I looked for a crystal with a minimum optical phonon frequency of 93.68 cm⁻¹, within 3.00 cm⁻¹, among 11 crystals that contain germanium, working through them one at a time with HSE06 in the unnamed code. For each candidate, the bulk modulus is known from earlier calculations. Here they are:

| candidate | structure | bulk modulus (GPa) |
|---|---|---|
| Pt4SiGe | P4/mmm | 212.2 |
| TaNbGe | I4/mmm | 190.0 |
| MnNi4Ge3 | Im-3m | 163.6 |
| SrAgGe3 | I4mm | 62.0 |
| NbGe2 | I4/mmm | 159.0 |
| AlNi4Ge3 | Im-3m | 159.2 |
| NbRuGe | P-6m2 | 235.3 |
| SrCuPdGe2 | I-4m2 | 81.2 |
| Cu7Ge | Fm-3m | 128.0 |
| V6GeSn | Pm-3 | 195.5 |
| Sr6SiGeO2 | P4/mmm | 50.9 |

The choice was guided by earlier results for crystals that contain germanium, where those with a higher bulk modulus mostly also have a higher minimum optical phonon frequency. The first candidate was Sr6SiGeO2, with a minimum optical phonon frequency of 55.53 cm⁻¹. Being too low, the result pointed to a crystal with a higher bulk modulus. That was Cu7Ge, at 128.0 GPa, with a result of 94.66 cm⁻¹. This is therefore the crystal the search was meant to find, reached after two runs.